We want the biaxial strain in the (001) plane at which the band gap of SiGeO4 (C2) comes to 3.73 eV, give or take 0.01 eV, and we are finding it with LDA in VASP. Before these calculations, we relaxed all structures with PBEsol. Runs are only possible at -0.75, 0, +0.75 and +1.5 %.

We started at +0.75 % and got 3.81 eV.

Since the value is too high and one run can't show the direction, we checked +1.5 % as well, which gives 3.73 eV. This is close enough to the target of 3.73 eV, and we stop after two runs.